**Finding a crystal with a chosen minimum direct gap among crystals that contain sulfur**

Target: a minimum direct gap of 1.099 eV, within 0.050 eV. Candidates: 9 crystals that contain sulfur. I calculate them one by one with r2SCAN-L, in VASP. The structures were relaxed beforehand with r2SCAN+D3(BJ). The mean atomic mass of each candidate is already known:

```
candidate  structure  mean atomic mass (u)
W2TeS3          C2/m                    99
ZrSn3S8           Cm                    59
WMo3S8          Imm2                    61
GeS2       CdI2 type                    46
Sn4Se7S           Cm                    88
ZrS3          P2_1/m                    47
Sn4TeS7         P3m1                    69
GeS2          P3_121                    46
H4CSN2          Pnma                    10
```

Previous results for crystals that contain sulfur link mean atomic mass and minimum direct gap. Those with a higher mean atomic mass mostly have a smaller minimum direct gap, and I choose on that basis.

WMo3S8 comes first. It gives 1.546 eV. The result is above the target, so the next pick has a higher mean atomic mass. That is Sn4TeS7, with 69 u, and it gives 1.077 eV. This crystal meets the target. Done after two runs.